Finding the biaxial strain in the (100) plane that gives InB2N3 (Cmc2_1) a chosen density

The goal is a density of 5.857 g/cm³ for InB2N3 (Cmc2_1), with a tolerance of 0.010 g/cm³. We vary the biaxial strain in the (100) plane and calculate each case with r2SCAN in the unnamed code. Only a fixed set of settings can be run: -1.5, -0.75, 0, +0.75 and +1.5 %.

At 0 %, the starting point, the value comes out as 5.928 g/cm³. Here the result is too high. Since stretching a crystal usually lowers its density, we can tell where to look rather than guess. The next run uses +1.5 %, and it yields 5.785 g/cm³.

A straight line through the last two runs reaches the target at about +0.74 %. The nearest available setting is +0.75 %, which gives 5.856 g/cm³. The run at +0.75 % gives 5.856 g/cm³, which is close enough to 5.857 g/cm³. The search ends after three runs.